At which pressure does the mean nearest-neighbour distance of InF3 (R-3c) come to 2.041 Å, within 0.003 Å? This is answered by PET-MAD-S 1.6 calculations carried out in UPET 0.3.1. Results can be obtained at 0, 5, 10 and 15 GPa and at no intermediate or additional settings.

The calculation at 0 GPa yields 2.079 Å.

It is known that pressure usually brings the atoms closer together. With the current value too high, 10 GPa was therefore chosen next, and 2.048 Å was obtained.

Continuing in the same direction, a run at 15 GPa gives 2.035 Å.

The target of 2.041 Å is bracketed by the adjacent settings 10 GPa and 15 GPa, neither of which is close enough. The best available result is therefore 2.035 Å, from 15 GPa. A straight line between the two results reaches 2.041 Å at approximately 12.7 GPa.